## CdTe (wurtzite): ionisation energy against thickness of a film with (11-20) faces

Runs with PBE+D3(BJ) in GPAW are used to find the thickness of a film with (11-20) faces at which CdTe (wurtzite) reaches an ionisation energy of 5.337 eV. A deviation of up to 0.007 eV is accepted. The geometries used here were relaxed with PBEsol first. Calculations can be done for 6.9, 9.2, 11.5 and 13.8 Å and for no other setting.

First run: at 6.9 Å, the value is 5.447 eV. The first run sat at the edge of the available settings. Its value came out too high. All remaining candidates lie on one side, and 9.2 Å is next. It yields 5.396 eV. That step helped, but not enough. We go on to 11.5 Å. There the value is 5.334 eV. This falls within the tolerance of the target value, 5.337 eV. The search ends after three runs.